Finding the thickness of a film with (110) faces at which NiSi2 (fluorite) reaches a chosen mean nearest-neighbour distance

Calculations with PET-OMat-S in UPET 0.3.1 are used to find out which thickness of a film with (110) faces brings the mean nearest-neighbour distance of NiSi2 (fluorite) to 2.315 Å, to within 0.001 Å. No settings other than 5.7, 7.6, 9.5 and 11.5 Å can be used in the calculations.

A first run is made at 7.6 Å, and it gives 2.329 Å. The result lies above the target, but with only one run it is not clear which way to move. A second run at 9.5 Å gives 2.318 Å.

This moved in the right direction, but not by enough. A run further on, at 11.5 Å, gives 2.315 Å. This result is close enough to the target of 2.315 Å, and the search stops after three runs.